Volume per atom of Fe3O4 (Fd-3m) as a function of biaxial strain in the (110) plane

Target: a volume per atom of 9.33 Å³ (within 0.01 Å³) for Fe3O4 (Fd-3m). The biaxial strain in the (110) plane is varied and each setting is calculated with PBEsol in VASP 6.6.1. The answer is limited to the computed settings, which are -1.6, -0.8, 0, +0.8 and +1.6 %.

Starting at 0 %, the run gives 9.36 Å³. The current result is too high, and stretching a crystal usually gives it more volume. The search therefore moves to -1.6 %. This gives 9.28 Å³. The last two results, joined by a straight line, point to about -0.60 %. At -0.8 %, the nearest setting, the result is 9.33 Å³. The result lies within the tolerance, and the search stops here.